Which biaxial strain in the (001) plane gives Na2Te (antifluorite) the wanted density?

Here I looked for the biaxial strain in the (001) plane that gives Na2Te (antifluorite) a density of 3.13 g/cm³, allowing a deviation of 0.01 g/cm³. All runs used PBEsol in VASP. Since the calculations can only be done at -2.4, -1.6, -0.8 and 0 %, the question really comes down to which of these settings gets closest.

At 0 %, the starting point, the result is 3.04 g/cm³.

The current result is too low, and stretching a crystal usually lowers its density. Putting those two together, the next setting to try was −1.6 %. It gave 3.10 g/cm³.

A straight line through the last two runs reaches the target at about −2.40 %. The nearest setting available is −2.4 %, which gives 3.13 g/cm³.

This result is within the tolerance, which ends the search.